The question for Na3InF6 (Fm-3m) is at which pressure its band gap reaches 7.13 eV, within 0.03 eV. I am answering it with HSE06@PBE calculations in GPAW. The crystal structures used here had already been relaxed with PBEsol before I ran these calculations. I can only run calculations at the following settings: 0, 5, 10 and 20 GPa.

I started at 0 GPa, which gives 6.94 eV.
First run: extreme setting, value too low. Remaining settings lie on one side. Run at 5 GPa gives 7.13 eV.
This is within the tolerance, so I stopped the search after two runs.